The biaxial strain in the (0001) plane is sought at which the volume per atom of Mn3Ga2InNi6 (P-3m1) comes to 12.711 Å³, within 0.040 Å³. The volume per atom is calculated with PBE in the unnamed plane-wave code. The admissible settings are -2.4, -1.2, 0, +1.2 and +2.4 %, and no others.

First run, at −1.2 %: 12.608 Å³. Result so far: too low. Known relation: stretching a crystal usually gives it more volume. Next setting accordingly: +1.2 %. Value: 12.993 Å³. A straight line through the last two runs reaches the target at about −0.6 %. The nearest available setting is 0 %, which gives 12.788 Å³. No setting meets the target. The neighbouring settings −1.2 % and 0 % give results on either side of 12.711 Å³, but neither lies within the tolerance. The closer is 0 %, with 12.788 Å³. Linear interpolation between the two results reaches the target at about −0.5 %.